**Search of films with (001) faces for a crystal of given electron affinity**

Using PBEsol in VASP 6.6.1, I calculate the electron affinity of one candidate at a time, looking among 13 films with (001) faces for a value of 3.791 eV within 0.100 eV. For each candidate, the band gap is already known from earlier calculations:

```
candidate,crystal structure,film,band gap (eV)
BeO(001),P4_2/mnm,4.0 Å,4.779
Sc3Al2N5(001),–,"11 Å, Al at the surface",0.191
Ca3AsN(001),Pnma,6.6 Å,0.585
BaSnPbO4(001),–,"13 Å, Pb at the surface",2.340
CdS(001),rock salt,10.8 Å,0.316
MgS(001),rock salt,12.9 Å,2.703
PdPtSe2S2(001),P2_1/c,11.2 Å,0.245
Ge3Sn(001),C2/m,"7.1 Å, H-capped",0.858
RhAsTe(001),P2_13,6.2 Å,0.310
GeO2(001),P4_12_12,7.2 Å,2.189
Ge(001),diamond,"5.7 Å, H-capped",1.789
LiScTe4(001),P2_1/c,10.4 Å,0.494
RbReO4(001),I4_1/a,9.7 Å,4.280
```

Among films with (001) faces, a larger band gap has mostly gone with a smaller electron affinity in earlier results. This guides which candidate I try next.

The first candidate is Ge(001), and its electron affinity comes out as 3.306 eV. Since the value falls short, I move to a smaller band gap and choose Ge3Sn(001) (0.858 eV). The result is 3.768 eV. This crystal meets the target, which ends the search after two runs.